For NiWMo2 (Cmm2), we want to find the strain along [100] under uniaxial stress at which the density comes to 12.629 g/cm³, within 0.005 g/cm³. We answer this with calculations using PET-OMAD-S in UPET 0.3.1. We cannot choose any setting we like here. The only ones we can run are -1.6, -0.8, 0, +0.8 and +1.6 %.

We begin at 0 %. This first run gives 12.678 g/cm³. The value so far is too high. We know that stretching a crystal usually lowers its density, so the next setting should lie on the side this points to. We try +0.8 %, which gives 12.654 g/cm³. A straight line through the last two runs reaches the target at about +1.63 %. The nearest setting available is +1.6 %, and it gives 12.629 g/cm³. Because this is within the tolerance, the search is finished after three runs.